The task is to find the strain along [001] under uniaxial stress at which Ir3Ge7 (Im-3m) has a volume per atom of 16.64 Å³, to within 0.01 Å³. The calculations use PET-MAD-S 1.6 in UPET 0.3.1. Only the following settings are available for runs: -1, -0.5, 0, +0.5 and +1 %.

The run at 0 % comes first and gives 16.56 Å³. At this stage the value is too low. Physics helps with the next step: stretching a crystal usually gives it more volume. We therefore choose +0.5 %, which gives 16.60 Å³.

A straight line through the last two runs reaches the target at about +1.00 %. The nearest available setting is +1 %, which gives 16.64 Å³. This result is close enough to the target of 16.64 Å³, and we stop here after three runs.